# Zn3CdSe2S2 (P3m1): the biaxial strain in the (0001) plane at which a target volume per atom is reached

For Zn3CdSe2S2 (P3m1), the biaxial strain in the (0001) plane is to be found at which the volume per atom comes to 21.7 Å³, with a tolerance of 0.1 Å³. The runs are done with Stillinger-Weber in LAMMPS 22 Jul 2025. No settings other than -3.6, -2.4, -1.2 and 0 % are accessible for the runs.

The search is started at 0 %, where 22.4 Å³ results. Because stretching a crystal usually gives it more volume, a value that is too high indicates on which side the next setting should lie. The setting -2.4 % was taken and yielded 21.7 Å³. The target of 21.7 Å³ is reached within the tolerance. No further settings were tried.